The strain along [010] under uniaxial stress is varied until the transverse strain of ZrTiO4 (Pmmm), calculated with r2SCAN in VASP, lies within 0.030 % of -0.149 %. Calculations are available only at -2.4, -1.2, +1.2 and +2.4 %.

At +2.4 %, the first run gives -0.288 %.

So far the result is too low, and a crystal that is stretched in one direction usually shrinks across it. The search therefore continues with +1.2 %, giving -0.153 %.

The search therefore ends, since the result is within the tolerance.